We look for the biaxial strain in the (0001) plane at which Hf2NbMoN4 (P3m1) has a density of 10.966 g/cm³, within 0.020 g/cm³, and run PBE calculations in VASP to find it. The workflow accepts only -1.6, -0.8, 0, +0.8 and +1.6 % as settings, so the answer has to come from this list.

Our first run uses -0.8 % and returns 11.198 g/cm³. So far the result is too high. We know that stretching a crystal usually lowers its density, so the next run uses 0 % and gives 11.073 g/cm³.

Fitting a straight line to the last two runs puts the target near +0.68 %. We take +0.8 %, the closest setting, which yields 10.954 g/cm³. That is within the tolerance, so no further runs are needed.

The table gives the full list of runs in the order in which they were made.

| strain (%) | density (g/cm³) |
|---|---|
| -0.8 | 11.198 |
| 0 | 11.073 |
| 0.8 | 10.954 |